### A screen of sheets that contain tantalum by work function

The aim is to find, among 17 sheets that contain tantalum, a crystal with a work function of 4.42 eV within 0.04 eV. Candidates are calculated one after another with PBE+D3(BJ) in VASP 6.6.1.

Earlier calculations give the mean nearest-neighbour distance for every candidate, as shown in the table.

| candidate | form | mean nearest-neighbour distance (Å) |
|---|---|---|
| TiTaTe2S2 | single layer | 2.551 |
| Ta2Se3S | 2 layers | 2.527 |
| Ta2PdSe4S2 | 2 layers | 2.465 |
| TaBiSe2S2 | single layer | 2.575 |
| ZrTaSnS6 | 2 layers | 2.502 |
| LuTaSe2S2 | 2 layers | 2.525 |
| Ta2PdS6 | single layer | 2.405 |
| TaNbO4 | 2 layers | 2.027 |
| TaSe2 | turned 180°, Se over Ta | 2.598 |
| Ta2CS2 | 2 layers | 2.328 |
| LiTa2S4 | 2 layers | 2.468 |
| TaWSe4 | 2 layers | 2.553 |
| TaBiSe4 | 2 layers | 2.630 |
| TaAlTe4 | 2 layers | 2.754 |
| HfTaTe4 | single layer | 2.821 |
| TaSn3Se8 | single layer | 2.662 |
| Hf2TaSe4S2 | single layer | 2.572 |

Among sheets that contain tantalum, a larger mean nearest-neighbour distance mostly goes with a smaller work function, according to earlier results. The search uses this to choose the next candidate. We start with LiTa2S4, which gives 5.76 eV. Since the value is too high, we turn to HfTaTe4, with a larger mean nearest-neighbour distance of 2.821 Å. The result is 4.41 eV. This crystal is the one that was looked for, and the search ends here.